Calculations with HSE06 in VASP were used to determine at which share of Cd replaced by Mg the effective hole mass of ZnCd3Te4 (Cm) came to 0.284 mₑ, within 0.006 mₑ. Before these calculations, the structures had been relaxed using PBEsol. Runs were possible at 0, 33.3, 66.7 and 100 % and at no intermediate or further settings.

A first run was made at 33.3 % and gave 0.302 mₑ.

Too high a value had been obtained, and with only one run the direction was unclear. At 66.7 %, the second run gave 0.400 mₑ.

Since the last step had led away from the target, the search turned to the other side, to 0 %, which gave 0.281 mₑ.

The search was therefore finished, having reached 0.284 mₑ within the tolerance.

By interpolation between the runs, the value of exactly 0.284 mₑ would have been obtained at about 4.8 %.

The table below collects every run from this section, in the order in which they were performed.

```
share replaced (%)  hole mass (mₑ)
33.3                         0.302
66.7                         0.400
0                            0.281
```